Aim: among 9 crystals that contain germanium, find one with a Young's modulus of 61.4 GPa, within 10.0 GPa. Candidates are calculated one by one with PET-OMAD-S in UPET 0.3.1.

Known volume per atom per candidate, taken from previous calculations:

| candidate | structure | volume per atom (Å³) |
|---|---|---|
| CdCu2GeTe4 | I-4 | 28.19 |
| GeSn | P2_1 | 24.89 |
| Si2GeSnO8 | Cmmm | 9.27 |
| GeSn3Sb4 | P-3m1 | 27.26 |
| GePb2C | R3m | 24.59 |
| ZrSi4GeN8 | F-43m | 9.45 |
| HfTiGe2 | Pmn2_1 | 16.74 |
| SiGe3C2 | P6_3/mmc | 12.76 |
| NbGeO4 | I-4m2 | 12.23 |

Among crystals that contain germanium, those with a larger volume per atom have mostly had a lower Young's modulus in earlier results. The choice follows this trend. Run 1: ZrSi4GeN8. Result 307.4 GPa. The result is too high. The next candidate is GeSn3Sb4, with a larger volume per atom of 27.26 Å³. It gives 62.3 GPa. The target was 61.4 GPa, and this crystal meets it. Search stopped after two runs.